For SrCaSn2O6 (P4/mmm), the pressure is varied until the maximum zone-centre phonon frequency without LO shift is 867.1 cm⁻¹ within 5.0 cm⁻¹. Each run is a rigid-ion Morse calculation in LAMMPS. We can run at 0, 4, 8 and 12 GPa, nothing in between.

Starting at 0 GPa: 835.6 cm⁻¹. 8 GPa comes next, because the first run, made at an extreme setting, gave too low a value and left settings on one side only. Result: 902.6 cm⁻¹. Drawing a straight line through the last two results puts the target near 3.8 GPa. Next run at 4 GPa, the nearest available, gives 870.5 cm⁻¹. Target reached within the tolerance after three runs, so no further runs are needed.